At which share of Ca replaced by Mg does the lattice parameter a of CaF2 (fluorite) reach 5.44 Å, within 0.03 Å? This is answered with PBEsol calculations in VASP. Runs are available only at 0, 25, 50, 75 and 100 %.

Starting at 25 %, the calculation gives 5.31 Å.

Since the value is too low and a single run gives no direction, the next run is at 50 %. Result: 5.19 Å.

The last change took the value away from the target. At 0 %, on the other side, the result is 5.43 Å.

This is within tolerance. The search ends.